Out of 12 crystals of space group P3m1, the goal is one with a mean nearest-neighbour distance of 2.146 Å, within 0.020 Å. Candidates are calculated one after another with LDA in SIESTA.

Here are the candidates with their mean atomic mass, which is known beforehand.

```
candidate,mean atomic mass (u)
Sb8TeSe3,111.5
Pt3Se5S,112.5
NiCuSn,80.3
CoNiPd2,82.6
Mo8TeSe3,94.3
Ti2Mo2Te7Se,105.0
Zn5HgTe3S3,83.9
NbWTeS3,83.4
AlGe2SbSe5,76.5
Ge2SbAsTe5,108.9
LiSbO2,40.2
Hg6SeS5,120.2
```

Earlier results for crystals of space group P3m1 show that those with a higher mean atomic mass mostly have a larger mean nearest-neighbour distance. That is a useful guide when choosing the next candidate. Starting with NbWTeS3, the result is 2.482 Å. That is too high, so the next candidate should have a lower mean atomic mass: LiSbO2, with 40.2 u. It gives 2.158 Å. So this crystal is the one, found after two runs.